**Reaching a target minimum optical phonon frequency in NbMoN2 (P-6m2) by varying the pressure**

We want the pressure at which NbMoN2 (P-6m2) has a minimum optical phonon frequency of 184.42 cm⁻¹. A deviation of up to 0.40 cm⁻¹ is acceptable. The calculations use MACE-MPA-0 in MACE 0.3.16. Only the settings 0, 2.5, 5, 7.5 and 10 GPa are open to us.

First run: at 0 GPa, the result is 175.25 cm⁻¹. The search starts at the edge of the range of settings. That first value is already too low. So every remaining candidate lies on one side. Next comes 5 GPa. The result is 179.86 cm⁻¹.

A linear estimate from the last two runs points to about 9.9 GPa. The closest setting we can use is 10 GPa. The result there is 184.18 cm⁻¹. This falls within the tolerance. No further runs are needed.